# A target degree of spin polarisation near the Fermi level among crystals that contain vanadium

This record follows a search through 10 crystals that contain vanadium for a degree of spin polarisation near the Fermi level of 97.4 %, within 3.0 %. Each candidate is calculated in turn with RPBE, using SIESTA 5.4.2. The crystal structures were relaxed beforehand with a different method, PBEsol. The table below gives the mean atomic mass of every candidate, which is known beforehand.

\begin{tabular}{lr}
\hline
candidate & mean atomic mass (u) \\
\hline
VRuO3 (R32) & 40 \\
Zr2VN (P6\_3/mmc) & 62 \\
NbVO4 (I-4m2) & 35 \\
TiVO4 (Cmmm) & 27 \\
V2FeRu (P4/mmm) & 65 \\
Na2VCS (P-6m2) & 28 \\
VMnPb2O6 (Pmm2) & 62 \\
Y2V2AlSb (Amm2) & 71 \\
VO2 (rutile) & 28 \\
VFeO3 (R32) & 31 \\
\hline
\end{tabular}

For crystals that contain vanadium, earlier results suggest that a higher mean atomic mass usually comes with a lower degree of spin polarisation near the Fermi level, and the search follows this.

The search begins with VMnPb2O6, and the result is 13.3 %. Too low. Moving to a lower mean atomic mass, the search takes TiVO4, at 27 u, which returns 99.9 %. So this is the crystal that was looked for, and no further candidates need to be checked.